**Finding a crystal with the wanted minimum direct gap among crystals that contain cadmium**

Which of 8 crystals that contain cadmium has a minimum direct gap of 1.15 eV, within 0.06 eV? We calculate the minimum direct gap one candidate at a time with PBEsol in Quantum ESPRESSO 7.5. The table below lists the volume per atom of each candidate from earlier calculations.

| candidate | structure | volume per atom (Å³) |
|---|---|---|
| CdZnS2 | Pm | 21.9 |
| Ta2Cd2O7 | Fd-3m | 12.7 |
| CdO2 | Pa-3 | 12.5 |
| ZnCd3S4 | P3m1 | 23.4 |
| Zn4CdSe5 | I-4m2 | 23.4 |
| NaCdBO3 | C2/c | 11.9 |
| ZnCdF4 | Cmmm | 13.4 |
| Mg2Cd2TeSe3 | P3m1 | 28.8 |

The choice of candidates follows earlier results for crystals that contain cadmium, in which those with a larger volume per atom mostly show a smaller minimum direct gap.

The first candidate is CdO2, and its minimum direct gap comes out as 1.27 eV. Since the value is too high, we try ZnCdF4, which has a larger volume per atom (13.4 Å³). It gives 2.88 eV. For ZnCdF4, the value goes the wrong way, which shows that the volume per atom is not all that counts. Since the value is too high, we try ZnCd3S4, which has a larger volume per atom (23.4 Å³). It gives 1.13 eV. This crystal meets the target of 1.15 eV, so the search ends after three runs.